The search is for a crystal among 16 crystals that contain antimony whose effective hole mass is 0.12 mₑ within 0.01 mₑ. Calculations with r2SCAN in VASP 6.6.1 are done for one candidate at a time.

Values of minimum direct gap known from earlier calculations are listed below for each candidate:

```
candidate,structure,minimum direct gap (eV)
Rb6SbPTe8,Amm2,0.6
AlGa3Sb4,Pmm2,0.7
Ca3SbN,Pm-3m,0.7
Ga4CdSb4Se,R3m,0.4
BaSrCa2Sb2O,I4mm,1.0
ZnAlSbTe,R3m,1.6
Al2SbAs,Pmm2,1.3
CsZnSb,P-6m2,0.9
AlIn3Sb2As2,C2,0.5
GaBSbAs,R3m,1.1
Sr4Sb2O,I4/mmm,1.5
AlSb,wurtzite,1.4
AlInSbP,P3m1,0.4
Al2SbP,P-4m2,0.9
Al2Ga2SbP3,Amm2,0.5
Rb2CuSbCl6,Fm-3m,1.9
```

The choice was guided by a trend seen in earlier results for crystals that contain antimony: a larger minimum direct gap mostly comes with a larger effective hole mass.

For AlSb, taken as the first candidate, 0.24 mₑ is obtained.

To bring the result down, Al2SbAs was tried, having a smaller minimum direct gap of 1.3 eV. It gives 0.23 mₑ.

As the result is above the target, GaBSbAs was chosen next for its smaller minimum direct gap (1.1 eV). This gives 0.16 mₑ.

The linear estimate based on the last two points gives a minimum direct gap of about 1.0 eV. Among the candidates not yet calculated, BaSrCa2Sb2O is closest at 1.0 eV. It gives 0.26 mₑ.

With BaSrCa2Sb2O, the value moved away from the target, which the rule of thumb did not predict. Minimum direct gap therefore does not account for everything, and more candidates are tried. As the result is above the target, CsZnSb was chosen next for its smaller minimum direct gap (0.9 eV). This gives 0.14 mₑ.

The value is too high. A candidate with a smaller minimum direct gap, AlGa3Sb4 at 0.7 eV, was calculated next and yields 0.12 mₑ.

This crystal is thus the one that was sought, found after six runs.